Target: a volume per atom of 14.025 Å³ for Ni7PdSiGe7 (Pm), within 0.020 Å³. Setting varied: biaxial strain in the (001) plane. Method: PBE in VASP. Values are available at -1.6, -0.8, 0, +0.8 and +1.6 %. Other settings have no entries.

At 0 %, the first run gives 13.922 Å³.

The current value is too low. The next setting is +0.8 %, because stretching a crystal usually gives it more volume. The result is 14.024 Å³.

The target is met within the tolerance. The search ends after two runs.